We search 14 crystals that contain germanium for one with a density of 2.236 g/cm³, within 0.200 g/cm³. Each candidate is calculated separately with MACE-MPA-0 in MACE 0.3.16. Each candidate's mean atomic mass is given here:

\begin{tabular}{lr}
\hline
candidate & mean atomic mass (u) \\
\hline
GePb2C (Pmn2\_1) & 124.8 \\
TiNbGe (P-62m) & 71.1 \\
Pt5Si3Ge2 (C2/m) & 120.5 \\
V4GeSnC4 (P3m1) & 44.3 \\
YFe2Ge2 (I4/mmm) & 69.2 \\
GeSnTe2 (R-3m) & 111.6 \\
GeSn2C (Pmn2\_1) & 80.5 \\
Si3Ge2Sn (Imm2) & 58.0 \\
Ge3Sn2 (C2/m) & 91.1 \\
Ti2GeSnO8 (R3m) & 34.6 \\
Cu2SiGeO6 (R3) & 32.4 \\
MgZnGe2O4 (Cm) & 37.4 \\
Si3GePb2 (F222) & 95.2 \\
Si4Ge (C2/m) & 37.0 \\
\hline
\end{tabular}

Earlier results show a trend for crystals that contain germanium. A higher mean atomic mass usually comes with a higher density. We choose candidates with this in mind. First candidate: TiNbGe, with 7.264 g/cm³. Since the result is too high, the next candidate has a lower mean atomic mass: Ti2GeSnO8, at 34.6 u, giving 2.281 g/cm³. The result meets the target of 2.236 g/cm³, so this is our crystal.